This brief looks among 8 crystals that contain phosphorus for one with a band gap of 1.47 eV, with a tolerance of 0.10 eV. Runs use BLYP in Quantum ESPRESSO, one candidate at a time. The geometries come from an earlier relaxation with PBEsol. Known values of the mean atomic mass for the candidates:

```json
[
  {"candidate": "NaPF6 (R-3)", "mean atomic mass (u)": 21},
  {"candidate": "LiZnPS4 (I-4)", "mean atomic mass (u)": 33},
  {"candidate": "Ag5PS4Cl2 (Amm2)", "mean atomic mass (u)": 64},
  {"candidate": "NbPO5 (P4/nmm)", "mean atomic mass (u)": 29},
  {"candidate": "InTlP2 (R3m)", "mean atomic mass (u)": 95},
  {"candidate": "Zr2P2S (P6_3/mmc)", "mean atomic mass (u)": 55},
  {"candidate": "Al2Ga3P5 (Cm)", "mean atomic mass (u)": 42},
  {"candidate": "BeGeAsP (R3m)", "mean atomic mass (u)": 47}
]
```

I rely on a trend from earlier results for crystals that contain phosphorus: those whose mean atomic mass is higher mostly have a band gap that is smaller. First, NaPF6: 7.44 eV. That is too high, so I turn to a crystal with a higher mean atomic mass: Ag5PS4Cl2, at 64 u. It gives 1.48 eV. This crystal meets the target, which ends the search after two runs.